**Setting the pressure to reach a chosen volume per atom in Ti2Ag (I4/mmm)**

This section looks at the volume per atom of Ti2Ag (I4/mmm). We look for the pressure where it equals 16.473 Å³, within 0.040 Å³. All runs use PBEsol in VASP 6.6.1. The runs are limited to 0, 1.5, 3 and 4.5 GPa.

We start at 0 GPa. The result is 16.546 Å³.

The value so far is too high. We know that pressure lowers the volume per atom. So the next run used 1.5 GPa. It gave 16.351 Å³. The settings 0 GPa and 1.5 GPa are neighbours. The target of 16.473 Å³ lies between their results. Neither result is within the tolerance. The closest one is 0 GPa, with 16.546 Å³. A straight line between the two results reaches the target at about 0.6 GPa.